### Going through crystals of space group C2/m to match an electronic permittivity

The goal is to find, among 12 crystals of space group C2/m, one with an electronic permittivity of 3.5 to within 0.1. We compute the electronic permittivity candidate by candidate, using r2SCAN in the unnamed code.

We can write down the minimum direct gap for each candidate, since earlier calculations already give it:

```
candidate,minimum direct gap (eV)
CrPb2O5,2.2
Si3SnO8,4.3
MoPb2O5,3.3
Y2ScAu3O6,2.8
ZrO2,5.2
Ca2LaTaO6,4.2
Ba2TaBiO6,2.9
Si3GeO8,4.9
Y2Si2S7,2.3
Li2CO3,5.5
Na2CO3,4.9
WPb2O5,3.6
```

Going by earlier results for crystals of space group C2/m, those whose minimum direct gap is larger mostly have an electronic permittivity that is lower. That steers the next pick.

The first candidate is MoPb2O5, and it gives 4.4. The result exceeds the target, and the search turns to a larger minimum direct gap. The choice is Si3SnO8, at 4.3 eV, which yields 3.5. Here we have it: this crystal is the one we wanted.